Here 12 crystals that contain tantalum are screened for a Drude plasma energy of 5.71 eV, with a tolerance of 0.20 eV, by calculating one candidate after the other with PBEsol in VASP. Here are the values of volume per atom for the candidates, all from earlier calculations:

```
candidate         volume per atom (Å³)
TaMo2 (P4/mmm)                  16.005
Ta2Si3Ge (Amm2)                 14.787
Ta2Re3 (R-3m)                   15.688
TaNb (P4/nmm)                   17.557
TaN (P-62m)                     11.242
Ta2VSiC2 (I4mm)                 13.005
TaVN (P4/nmm)                   11.376
TaCo2Ag (P4/mmm)                13.096
TiTaAl4 (Amm2)                  15.670
TaMoC2 (P-3m1)                  10.886
TaCo2Ru (P4/mmm)                12.520
Ta2AlRu (I4/mmm)                15.767
```

The choice of candidates is guided by earlier results for crystals that contain tantalum, in which a larger volume per atom has mostly gone together with a higher Drude plasma energy.

The search begins with TaVN, for which the Drude plasma energy is 5.04 eV.

As the result lies below the target, the search continues with TaCo2Ru, where the volume per atom is larger at 12.520 Å³, and obtains 5.27 eV.

Drawing a straight line through the two most recent results suggests a volume per atom near 14.709 Å³, so the next candidate is Ta2Si3Ge, with 14.787 Å³, which yields 5.60 eV.

This crystal fits the requirement, so no further candidates need to be checked.